**Finding the strain along [110] under uniaxial stress that gives TaAl2Ir (I-4m2) a chosen mean nearest-neighbour distance**

The goal is to find the strain along [110] under uniaxial stress that gives TaAl2Ir (I-4m2) a mean nearest-neighbour distance of 2.700 Å, within 0.004 Å. Calculations with MACE-MPA-0 in MACE 0.3.16 are used for this. We were limited to runs at -2.4, -1.2, 0, +1.2 and +2.4 %.

At 0 %, the first run gives 2.764 Å. So far the result is too high. Since stretching a crystal usually moves its atoms apart, the next setting should be -2.4 %. The run with -2.4 % gives 2.697 Å. This is within the tolerance. The search is complete. An interpolation between the runs gives about -2.29 % for exactly 2.700 Å.